A search among crystals that contain carbon for a chosen formation energy

I searched 13 crystals that contain carbon for a formation energy of 0.5399 eV/atom, allowing 0.0700 eV/atom. The calculations were made with PW91 in Quantum ESPRESSO, one candidate after another. From earlier calculations, the mean nearest-neighbour distance of every candidate is already known. The values are as follows.

```
candidate  structure  mean nearest-neighbour distance (Å)
SiC           P6_3mc                               1.8940
ZrHfCN        P4/mmm                               2.3101
ZrMoC2         P-6m2                               2.2249
Hf4C3N         Pm-3m                               2.3122
TiWC             R3m                               2.1115
Zr4C3N         Pm-3m                               2.3402
SiC        NiAs type                               2.0406
ZrWC2          P-6m2                               2.2267
HfTi2CN2       P-3m1                               2.1779
ZrVC2         P4/mmm                               2.2092
Zr2HfCN2       P-3m1                               2.2774
ZrSiC2        P4/mmm                               2.2426
HfTaCN        P4/mmm                               2.2497
```

Earlier results for crystals that contain carbon show that those with a larger mean nearest-neighbour distance mostly have a lower formation energy. I used this to guide the choice of candidates.

The first calculation, for Hf4C3N, gave -1.2692 eV/atom. The result being too low, the next candidate was SiC (NiAs type), which has a smaller mean nearest-neighbour distance (2.0406 Å). It gave 0.5323 eV/atom. That result identifies the crystal I was looking for, and no further candidates were examined.